At which biaxial strain in the (100) plane does the density of ZrGeO4 (I4_1/a) reach 6.09 g/cm³, within 0.01 g/cm³? HSE06 calculations in the unnamed code answer this. No setting other than -1.6, -0.8, 0, +0.8 and +1.6 % can be run.

At 0 %, the first result is 6.07 g/cm³.
The current result is too low. Because stretching a crystal usually lowers its density, the step goes to -0.8 %. It gives 6.13 g/cm³.
Neither -0.8 % nor 0 %, two neighbouring settings, gives a result within the tolerance, although 6.09 g/cm³ lies between their results. 0 % comes closest with 6.07 g/cm³. The interpolated setting is about -0.27 %.